Among 16 crystals that contain oxygen, the question is which has a band gap of 0.9 eV, within 0.2 eV. To answer it, candidates are calculated in turn with PBEsol+D3(BJ) in Quantum ESPRESSO. Before these calculations, the structures had been relaxed with another method, PBEsol. The table below lists each candidate with its mean atomic mass, which is known in advance.

| candidate | structure | mean atomic mass (u) |
|---|---|---|
| MgZn2O3 | Cmc2_1 | 33.84 |
| Mg3ZnO4 | C2/m | 25.29 |
| AlGaO3 | R3c | 28.94 |
| SiO2 | P6_222 | 20.03 |
| La4B2N2O3 | Cm | 59.39 |
| Ca2Zn3O5 | R3m | 35.63 |
| Zn2CuO3 | I4/mmm | 40.38 |
| NaInO2 | R-3m | 42.45 |
| Cs2O | Pnnm | 93.94 |
| CaSnB2O6 | R-3 | 27.64 |
| CaCO3 | R-3c | 20.02 |
| CaZnC2O6 | R-3 | 22.55 |
| La4SeSO4 | P2/m | 73.07 |
| SiO2 | C222_1 | 20.03 |
| MgGa4CdO8 | F-43m | 38.83 |
| RbLaAu4O8 | I-4 | 81.45 |

Earlier data on crystals that contain oxygen show a tendency that helps here. Those with a higher mean atomic mass mostly have a smaller band gap, and the next candidate is chosen accordingly.

We begin with SiO2 (P6_222). Its band gap comes out as 5.6 eV.

Since the result lies above the target, we turn to a crystal with a higher mean atomic mass. This is RbLaAu4O8, at 81.45 u, and it gives 1.5 eV.

A linear estimate through the last two results gives a mean atomic mass of about 90.44 u. Next is Cs2O, with 93.94 u, the closest among the remaining candidates. The result is 1.0 eV.

The search ends with this crystal, after three runs.